At which share of Ba replaced by Sr does the mean nearest-neighbour distance of Ba2H3Se6N (P-62m) reach 1.930 Å, within 0.001 Å? I answer this with PBE calculations in the unnamed code. Runs are available at 0, 25, 50, 75 and 100 % and at no other settings.

At 75 %, the result is 1.914 Å.

This is too low. A single run does not tell me the direction, so I add a run at 25 % and get 1.924 Å.

The last step went the right way but not far enough, so I go on to 0 %. It gives 1.929 Å.

0 % gives 1.929 Å, which is close enough to 1.930 Å. That completes the search in three runs.

All runs from this brief appear below in the order in which they were made.

| share replaced (%) | mean nearest-neighbour distance (Å) |
|---|---|
| 75 | 1.914 |
| 25 | 1.924 |
| 0 | 1.929 |